The question is which pressure brings the Fermi velocity of GeSn2C (Pmm2) to 8.12 ×10⁵ m/s, within 0.03 ×10⁵ m/s. Calculations with PBEsol in VASP answer it. The available settings are 0, 1.5, 3 and 4.5 GPa. No others can be run.

The first run, at 0 GPa, gives 7.42 ×10⁵ m/s. The first setting lay at the edge of the range. The resulting value was too low. The search could only continue in one direction. It continued with 3 GPa. The value there is 7.90 ×10⁵ m/s.

The linear estimate from the last two runs is about 4.4 GPa. The closest setting on offer is 4.5 GPa. The result is 8.11 ×10⁵ m/s. This is within the tolerance. The search ends.

The runs are collected below. They are listed in the order they were carried out.

```json
[
  {"pressure (GPa)": 0, "mean Fermi velocity (×10⁵ m/s)": 7.42},
  {"pressure (GPa)": 3, "mean Fermi velocity (×10⁵ m/s)": 7.90},
  {"pressure (GPa)": 4.5, "mean Fermi velocity (×10⁵ m/s)": 8.11}
]
```